**Finding the number of layers that gives GaSe (P6_3/mmc) a target band gap**

Target: a band gap of 1.319 eV for GaSe (P6_3/mmc), within 0.050 eV. The number of layers is varied in PBEsol+D3 runs with SIESTA. Structures come from an earlier relaxation with PBE+D3(BJ). Runs are possible only at 1, 2, 3 and 4 layers.

The search starts at 4 layers, which gives 1.151 eV. The opening run took the outermost setting and fell short of the target. This leaves a single direction open. Moving to 3 layers gives 1.287 eV. This meets the target of 1.319 eV within tolerance, and no further runs are needed.